Here is the question. At which number of layers does the mean nearest-neighbour distance of As (Cmce) reach 2.4995 Å, within 0.0008 Å? We answer it with rev-vdW-DF2 calculations in VASP. There are runs at 1, 2, 3 and 5 layers. Those are the only settings we can use.

At 3 layers, the first run gives 2.5045 Å. We are above the target. To learn which way to move, we run at 5 layers. The result is 2.5072 Å. That step went the wrong way. So we go to the other side, to 2 layers. It gives 2.4995 Å. This meets the target 2.4995 Å within the tolerance. No more runs are needed.